### Finding the biaxial strain in the (111) plane that gives TiCoSb (half-Heusler) a chosen in-plane stress

At which biaxial strain in the (111) plane does the in-plane stress of TiCoSb (half-Heusler) come to -6.400 GPa? The tolerance is 0.600 GPa. To answer this, I ran PBE calculations in VASP 6.6.1. The calculations can only be done at -2.4, -1.2, +1.2 and +2.4 %.

At +1.2 %, the first run gives 2.864 GPa. So far the result is too high. Since more stretching needs more tensile stress, the next setting should be -1.2 %. The run with -1.2 % gives -3.084 GPa. A straight line through the last two runs reaches the target at about -2.5 %. The nearest available setting is -2.4 %. It gives -6.393 GPa. This is within the tolerance. The search is complete.